# Volume per atom of ZrHf3O8 (Pmm2) as a function of biaxial strain in the (100) plane

This section finds the biaxial strain in the (100) plane giving ZrHf3O8 (Pmm2) a volume per atom of 11.49 Å³, within 0.03 Å³, using PBE calculations in VASP. The permitted settings are -2.4, -1.2, 0, +1.2 and +2.4 %. No other values can be requested.

The first run, at 0 %, gives 11.30 Å³. +2.4 % is chosen next. The value so far is too low, and stretching a crystal usually gives it more volume. The run with +2.4 % gives 11.63 Å³. A linear estimate based on the last two runs gives +1.4 %. The closest available setting is +1.2 %. It yields 11.47 Å³. That lies within the tolerance, so no further runs are made.